One candidate at a time, the maximum zone-centre phonon frequency without LO shift of 10 crystals that contain tin is calculated with MACE-MPA-0 in MACE until one comes to 182.1 cm⁻¹ within 20.0 cm⁻¹.

The mean atomic mass of each candidate is already known and is listed below.

| candidate | mean atomic mass (u) |
|---|---|
| SiGeSn2S8 (Cmm2) | 49.6 |
| SnSiO4 (Ima2) | 35.1 |
| Al2Ga2SnO8 (C2/m) | 33.9 |
| HfSnPbC (P3m1) | 129.1 |
| Hf3SnSe8 (P2) | 107.2 |
| Pd3Sn (Cu3Au type) | 109.5 |
| Zn4SnO5 (Imm2) | 46.0 |
| Mn2FeSn (Ama2) | 71.1 |
| NiCuPdSn (Pmn2_1) | 86.8 |
| Ti2NiPtSn2 (R3m) | 97.8 |

Among crystals that contain tin, a higher mean atomic mass has mostly gone with a lower maximum zone-centre phonon frequency without LO shift in earlier results. The choice follows this. Candidate one is Ti2NiPtSn2: 239.8 cm⁻¹. That is too high. The next candidate has a higher mean atomic mass: Hf3SnSe8 (107.2 u), which gives 195.5 cm⁻¹. That matches the target of 182.1 cm⁻¹ within the tolerance, so this is the crystal looked for, found after two runs.